This section searches 13 crystals of two elements for one with an extinction coefficient at 589 nm of 2.33, within 0.09, calculating one candidate at a time with rev-vdW-DF2 in VASP 6.6.1. From earlier calculations, the band gap of every candidate is already known, as listed below.

| candidate | structure | band gap (eV) |
|---|---|---|
| TiSe5 | Cmcm | 0.0 |
| SnS2 | P6_3/mmc | 0.0 |
| SiSe2 | CdI2 type | 0.3 |
| Te2C | Cmce | 0.2 |
| GeH4 | C2/c | 1.5 |
| Se2C | P6_3/mmc | 0.0 |
| SiS2 | CdI2 type | 1.3 |
| AuCl3 | P2_1/c | 1.0 |
| Ge2O3 | R-3 | 3.0 |
| SiO2 | CdI2 type | 6.0 |
| WSe2 | P6_3/mmc | 0.9 |
| MoO3 | P2_1/m | 1.8 |
| GeH4 | Pmma | 0.0 |

In earlier results for crystals of two elements, those with a larger band gap were mostly the ones with a lower extinction coefficient at 589 nm. This is used to pick the next candidate. The search begins with SiS2, which gives 0.04. The next candidate, TiSe5, has a smaller band gap (0.0 eV), as the last result was too low. It gives 2.32. This is the crystal that was looked for, and the search ends here.